Finding the biaxial strain in the (0001) plane at which Ti4AlN3 (P6_3/mmc) reaches a given density

The problem is to find the biaxial strain in the (0001) plane at which the density of Ti4AlN3 (P6_3/mmc) reaches 5.034 g/cm³, within 0.010 g/cm³. Calculations with PBEsol in Quantum ESPRESSO are used to answer it. The search is restricted to the settings at which runs can be performed, namely -2, -1, 0, +1 and +2 %.

The calculation at 0 %, our starting point, gives 4.891 g/cm³. As the value found so far is too low and stretching a crystal usually lowers its density, the search continues with -2 %. The result at this setting is 5.034 g/cm³. The result therefore meets the target within the tolerance. In total, two runs were needed.